### Finding the biaxial strain in the (001) plane that gives SiGe (I-4m2) a chosen volume per atom

The task is to find the biaxial strain in the (001) plane at which SiGe (I-4m2) has a volume per atom of 21.116 Å³, to within 0.030 Å³. The calculations use PBEsol in VASP. Only the following settings are available for runs: -2.4, -1.6, -0.8 and 0 %.

The run at 0 % comes first and gives 21.306 Å³. Because stretching a crystal usually gives it more volume, a result that is too high points toward −0.8 %. Running at −0.8 %, we obtain 21.097 Å³. That is within the tolerance, and the search is complete.